Among 11 crystals that contain nitrogen, I looked for one with a minimum direct gap of 1.710 eV, within 0.100 eV, calculating the minimum direct gap with mBJ in VASP for one candidate at a time. For the structures themselves, I relied on an earlier relaxation with PBE.

For all candidates the mean atomic mass was already available, as follows:

| candidate | mean atomic mass (u) |
|---|---|
| ScGaN2 (P3m1) | 35.7 |
| Al3Ga3In2N8 (Pm) | 39.5 |
| InAlN2 (R-3m) | 42.5 |
| ScAlIn2N4 (I-42m) | 44.7 |
| YGa2N3 (Immm) | 45.1 |
| NbN (I4_1md) | 53.5 |
| Lu2Sc3N5 (Immm) | 55.5 |
| Al2Ga3N5 (I-4m2) | 33.3 |
| YSc2N3 (P-3m1) | 36.8 |
| GaIn3N4 (Cm) | 58.8 |
| Sc3AlN4 (Pm) | 27.2 |

The search was guided by a trend seen in earlier results for crystals that contain nitrogen, namely that a higher mean atomic mass mostly comes with a smaller minimum direct gap.

The first candidate was ScAlIn2N4, for which the minimum direct gap came out as 2.588 eV.

To bring the value down, the next crystal needed a higher mean atomic mass. I took Lu2Sc3N5, with 55.5 u, and the result was 1.628 eV.

That result identifies the crystal I was looking for, and no further candidates were examined.